Using SIESTA 5.4.2 and RPBE, we sought the pressure at which the minimum direct gap of NaLiNb2O6 (R3) comes to 3.221 eV, with a tolerance of 0.006 eV. Structures were relaxed beforehand with PBE. The possible settings are 0, 3, 6 and 12 GPa, and no others.

First result: 3.200 eV, at 0 GPa. With the first run at an extreme setting and its value too low, the search can only continue to one side. 3 GPa gives 3.220 eV. This lies close enough to the target of 3.221 eV, and the search is complete after two runs.